At which share of Mg replaced by Zn does the mean nearest-neighbour distance of MgF2 (P4_2/mnm) come to 2.0424 Å, within 0.0030 Å? The question was answered with SevenNet-l3i5+D3(BJ) calculations carried out in SevenNet. Runs are available at 0, 25, 50, 75 and 100 % and at no other settings, which means the setting in question can only be one of these.

The search begins at 75 %, where the result is 2.0179 Å. Being too low, this value calls for a second run to settle the direction, made at 25 % and giving 2.0005 Å.

That step led in the wrong direction, and a run on the opposite side, at 100 %, yields 2.0420 Å. The result is within the tolerance of the target, which concludes the search.